Which of 11 crystals that contain hafnium reaches a transverse speed of sound of 4.20 km/s, within 0.06 km/s? To answer this, the transverse speed of sound is calculated with PET-MAD-S 1.6 in UPET, one candidate after another. The volume per atom of each candidate, known from earlier calculations, is listed in the following table.

\begin{tabular}{lrr}
\hline
candidate & structure & volume per atom (Å³) \\
\hline
ZrHf2PC & R3m & 17.330 \\
Zr3Hf2SiCN3 & Imm2 & 13.589 \\
Hf2SiC & Pmn2\_1 & 16.147 \\
HfTl2As2S6 & P-3 & 26.080 \\
Hf4SiC3 & P6\_3/mmc & 14.041 \\
ZrHf5C6 & C2/m & 12.607 \\
HfSi3Ge2C2 & Cmm2 & 16.039 \\
Hf3C2N & C2/m & 12.223 \\
ZrHf5N6 & P-62m & 11.598 \\
HfTi4CN4 & Imm2 & 10.165 \\
ZrHfTiN3 & P3m1 & 11.139 \\
\hline
\end{tabular}

Previous results for crystals that contain hafnium suggest an opposing trend: where the volume per atom is larger, the transverse speed of sound is mostly lower, and the search draws on this.

For the first candidate, Hf3C2N, the result is 3.62 km/s.

Because the value is below the target, HfTi4CN4 is tried next, since its volume per atom of 10.165 Å³ is smaller. It returns 4.68 km/s.

Drawing a straight line through the two most recent results places the target near a volume per atom of 11.097 Å³, so ZrHfTiN3, the closest of those left at 11.139 Å³, is calculated next and yields 3.97 km/s.

Across the three runs carried out, no crystal met the requirement. The guiding rule and the values already obtained indicate that the desired volume per atom should lie between 10.165 Å³ and 11.139 Å³, and because none of the untried candidates falls inside these bounds, the search was brought to an end. The nearest value was found for ZrHfTiN3, namely 3.97 km/s.